Screening crystals that contain rhenium for a target maximum zone-centre phonon frequency without LO shift

Among 11 crystals that contain rhenium, a crystal is sought whose maximum zone-centre phonon frequency without LO shift lies within 20.0 cm⁻¹ of 182.4 cm⁻¹. The maximum zone-centre phonon frequency without LO shift is obtained candidate by candidate from PET-OMat-S calculations in UPET. The mean atomic mass of each candidate is already known and is listed in the following table.

```
candidate	structure	mean atomic mass (u)
Re2W	Fmmm	185
Re6GePbC2	P4/mmm	142
ReC2	P6_3/mmc	70
BaReO3	P6_3/mmc	74
Ga2FePt4Re	R-3m	145
CsRe2P2	I4/mmm	113
Cr3Pt2Re3	Amm2	138
Mn3In2Re3C2	Pmmm	98
Hg2Re2O7	Fd-3m	81
VReSi4	C2/m	58
TaRe2	I4/mmm	184
```

The choice among the candidates draws on earlier results for crystals that contain rhenium, in which those with a higher mean atomic mass mostly have a lower maximum zone-centre phonon frequency without LO shift. The first candidate is Hg2Re2O7, whose maximum zone-centre phonon frequency without LO shift comes out as 639.5 cm⁻¹. As the value is too high, the search moved to a higher mean atomic mass, taking Re2W (185 u). The outcome was 186.1 cm⁻¹. This crystal is therefore the one sought, and the search is concluded after two runs.